The task is to find the strain along [001] under uniaxial stress that brings the mean nearest-neighbour distance of SiO2 (I4_1/amd) to 1.7314 Å, within 0.0020 Å. Calculations with non-SCC DFTB in DFTB+ answer it. We restrict the search to -2, -1, 0, +1 and +2 %, since the setup allows runs at these settings only.

We start at +2 % and get 1.7488 Å.
The result so far is too high. Since stretching a crystal usually moves its atoms apart, the search moves to +1 %, which gives 1.7401 Å.
A linear estimate from the last two runs puts the target near 0.0 %. We run the nearest available setting, 0 %, and get 1.7317 Å.
That meets the tolerance, and the search for 1.7314 Å ends here.